**On the dependence of the volume per atom of Pt (fcc) on pressure**

The aim is to find, by calculation with PBEsol in the unnamed code, the pressure for which the volume per atom of Pt (fcc) equals 14.89 Å³ within 0.05 Å³. Calculations are available at 0, 5, 10 and 20 GPa and at no other settings.

The search opens with a run at 0 GPa, which gives 15.03 Å³. It is known that pressure lowers the volume per atom. Given a value that is too high, the search turns to 10 GPa, where the result is 14.56 Å³. The linear estimate from the last two runs is about 3.0 GPa, and the nearest available setting, 5 GPa, yields 14.79 Å³. Between 0 GPa and 5 GPa, two adjacent settings, the target of 14.89 Å³ is passed, but both results miss it by more than the tolerance. Of these, 5 GPa comes nearest, at 14.79 Å³. Linear interpolation places the target at about 2.9 GPa.